The goal is to find the biaxial strain in the (100) plane at which the volume per atom of K2GeSnCl6 (Pm) comes to 30.37 Å³, give or take 0.06 Å³. The tool for this is r2SCAN, run in VASP. The calculations could be run only at -1.5, -0.75, 0, +0.75 and +1.5 %.

The search begins at 0 %, which gives 30.05 Å³. The value stands too low at this point. Because stretching a crystal usually gives it more volume, the right move is clear. The search goes to +0.75 %. There it finds 30.37 Å³. This result is close enough to the target of 30.37 Å³. The search is over after two runs.